# Finding the thickness of a film with (11-20) faces that gives Al2InN3 (P3m1) a chosen surface energy

We want the thickness of a film with (11-20) faces that brings the surface energy of Al2InN3 (P3m1) to 1.538 J/m². A deviation of up to 0.005 J/m² is accepted. The runs use PET-OMat-S, in UPET. The available settings are 4.9, 6.5, 8.1 and 9.8 Å. No others can be run.

We start at 6.5 Å. The result is 1.553 J/m². That is too high. A second point is needed to see the trend. At 8.1 Å the value is 1.541 J/m². That is close enough to 1.538 J/m². The search stops after two runs.